## Strain along [100] under uniaxial stress as a handle on the transverse strain of Co2Ni3Si10 (Immm)

The question is at which strain along [100] under uniaxial stress the transverse strain of Co2Ni3Si10 (Immm) reaches −0.8 %, within 0.1 %. I answered it with PBEsol calculations in VASP. The calculations can only be done at -3, -1.5, +1.5 and +3 %. Any answer has to come from that set.

The first setting tried is −3 %, which gives 1.0 %. The current value is too high, and a crystal that is stretched in one direction usually shrinks across it. That makes +1.5 % the sensible next step. It gave −0.4 %. A straight-line fit to the last two runs points to about +2.8 %. The nearest setting is +3 %, with a result of −0.8 %. Good enough, as it's inside the tolerance, and the search ends there.

For reference, this table lists every run from above in the order they were done.

```
strain (%)  transverse strain (%)
−3                            1.0
1.5                          −0.4
3                            −0.8
```